Selecting from crystals of space group P-3m1 by transverse speed of sound

The search covers 10 crystals of space group P-3m1. Sought: a transverse speed of sound of 4.7 km/s within 0.1 km/s, calculated with PBEsol in Quantum ESPRESSO, one candidate per run. Known mean nearest-neighbour distance per candidate, taken from previous calculations:

```
candidate  mean nearest-neighbour distance (Å)
IrRu                                      2.63
SrAl2C2                                   2.23
La2S3                                     2.85
Zr2CN4                                    1.72
MgAl2C2                                   2.10
Sc2InN3                                   2.25
SrCd2As2                                  2.80
CaAl2C2                                   2.17
Al2InN3                                   2.10
Li2ZrN2                                   2.10
```

Guide for the search: in crystals of space group P-3m1, earlier results pair a larger mean nearest-neighbour distance mostly with a lower transverse speed of sound.

1. Run 1: IrRu. Result 3.2 km/s.
2. Since the value is below the target, Sc2InN3 follows, with its smaller mean nearest-neighbour distance of 2.25 Å. It gives 4.6 km/s.

This crystal is the one sought. Search complete.